The question is at which share of Zr replaced by Sn the lattice parameter a of Zr3HfO8 (C2/m) reaches 9.795 Å, within 0.010 Å. I answer it with SevenNet-l3i5 calculations in SevenNet. I can run the calculations only at the following settings: 0, 33.3, 66.7 and 100 %.

I begin with a run at 100 % and obtain 9.671 Å. 33.3 % is my second choice: the first run sat at one end of the available settings and returned a value that was too low, so the remaining options all lie on one side. The run with 33.3 % gives 9.769 Å. From a straight line through the last two results, I expect the target near 16 %. At 0 %, the nearest setting I can use, the result is 9.831 Å. No available setting meets the tolerance. The target of 9.795 Å lies between the results for 0 % and 33.3 %, which are neighbouring settings, but neither result is close enough. The closer of the two is 33.3 %, at 9.769 Å. A straight line between the two results reaches 9.795 Å at about 19 %.